Among 12 crystals of space group Pm-3m, we want one whose density is 3.84 g/cm³, within 0.20 g/cm³. The density is calculated for each candidate in turn, with PBEsol in VASP 6.6.1.

The mean atomic mass of each candidate is already known and is listed below.

| candidate | mean atomic mass (u) |
|---|---|
| Ca3SeC | 42.24 |
| TiTa3C4 | 79.85 |
| CuAg3Br4 | 88.35 |
| Sc3GaPb | 82.36 |
| GaFe3B | 49.61 |
| RbK3Br4 | 65.30 |
| Al3NiN | 30.73 |
| Ca3MnO4 | 29.90 |
| Ca3PbF8 | 39.95 |
| S | 32.06 |
| BaPb3Te4 | 158.67 |
| La3LuS4 | 89.99 |

Among crystals of space group Pm-3m, those with a higher mean atomic mass mostly have a higher density as well, judging by earlier results. That shapes which candidate we try.

1. We start with Al3NiN. Its density is 4.36 g/cm³.
2. That is too high, so we move to a crystal with a lower mean atomic mass: Ca3MnO4, at 29.90 u. It gives 3.88 g/cm³.

The search is done, since this crystal is the match. Total: two runs.